### Choosing the share of Hf replaced by Zr at which Hf3VN4 (Cmmm) attains a required formation energy

For Hf3VN4 (Cmmm), which share of Hf replaced by Zr gives a formation energy of -1.5319 eV/atom, within 0.0050 eV/atom? We answer this with calculations in MACE 0.3.16, using MACE-MPA-0. Runs are possible at 0, 33.3, 66.7 and 100 % and at no other settings.

Starting at 0 %, we obtain -1.6078 eV/atom. With the first run already at an end of the range and its value too low, there was just one direction left to go. Moving that way to 33.3 % gave -1.5760 eV/atom. A straight line through the last two runs reaches the target at about 79 %. The nearest available setting is 66.7 %, which gives -1.5306 eV/atom. This is within the tolerance of the target, and the search is complete.

The table below lists every run described above, in the order in which it was carried out.

| share replaced (%) | formation energy (eV/atom) |
|---|---|
| 0 | -1.6078 |
| 33.3 | -1.5760 |
| 66.7 | -1.5306 |